# Finding the strain along [100] under uniaxial stress at which MoP2 (Cmc2_1) has a desired volume per atom

Calculations with r2SCAN-L in VASP were used to locate the strain along [100] under uniaxial stress at which the volume per atom of MoP2 (Cmc2_1) came to 14.889 Å³, within 0.006 Å³. Only the settings -1.5, -1, -0.5 and 0 % were available for the calculations.

The starting point was 0 %, with a result of 14.929 Å³. It is known that stretching a crystal usually gives it more volume. As the current value was too high, -1 % was tried next and yielded 14.843 Å³. A linear estimate from the last two runs placed the target near -0.47 %. The run at -0.5 %, the closest available setting, yielded 14.886 Å³. This value fell within the tolerance, so the search was concluded after three runs.

Each run reported above appears in the table below, listed in the order in which it was made.

```
strain (%),volume per atom (Å³)
0,14.929
-1,14.843
-0.5,14.886
```